The volume per atom is sought at which the pressure of TaN (rock salt) comes to 2.4 GPa (tolerance 2.0 GPa). Method: BLYP+D3(BJ) in VASP. The calculations can be run at 10.381, 10.597, 11.03 and 11.462 Å³ and at no other setting.

Start at 11.462 Å³, which gives −21.1 GPa. The value is too low. Since a smaller volume means a higher pressure, the next setting is 10.597 Å³, which gives 1.9 GPa. This is within the tolerance of the target, so the search ends.